Selection of a crystal with a chosen effective hole mass from crystals that contain hydrogen

This search runs through 12 crystals that contain hydrogen to find an effective hole mass of 1.763 mₑ, allowing 0.070 mₑ. Calculations with PBE in CP2K are done for one crystal at a time.

For each candidate, the band gap is already available from previous calculations.

```
candidate,band gap (eV)
LaYH2O4 (Pm),4.0
KLaZnH6 (P3m1),1.4
Na3LiH4 (Pm-3m),3.6
InHO (Fddd),1.9
LiAgH2 (Pmn2_1),1.8
Ba3CaH8 (Pm-3m),0.5
AlTlH4 (C2/c),1.0
CaMgH4 (I4_1md),2.8
SrCaH4 (P4/nmm),0.6
Ba3ReH7 (P6_3/mmc),0.4
LaYH2O4 (P-1),4.0
LiTaNbHO6 (R3),2.9
```

Earlier results for crystals that contain hydrogen show that those with a larger band gap mostly have a larger effective hole mass. This guides the choice.

1. KLaZnH6 is calculated first and gives an effective hole mass of 0.363 mₑ.
2. The value lies below the target. Next comes LaYH2O4 (P-1), which has a larger band gap, namely 4.0 eV, and gives 2.337 mₑ.
3. The last two results, taken on a straight line, point to a band gap near 3.2 eV. The next candidate is therefore LiTaNbHO6, at 2.9 eV, which gives 1.778 mₑ.

This crystal is the one sought, and the search ends.